I wanted to find the strain along [001] under uniaxial stress at which AlGa2InP4 (P-4m2) had a mean nearest-neighbour distance of 2.417 Å, to within 0.001 Å, and ran PET-OMat-S calculations in UPET to find it. Runs were possible at 0, +1.5, +3 and +4.5 % and at no other settings.

The first run, at 0 %, gave 2.413 Å. Since stretching a crystal usually moves its atoms apart and the current value was too low, the next run went to +1.5 %. That run gave 2.418 Å. With 2.418 Å at +1.5 %, the target of 2.417 Å was met, after two runs.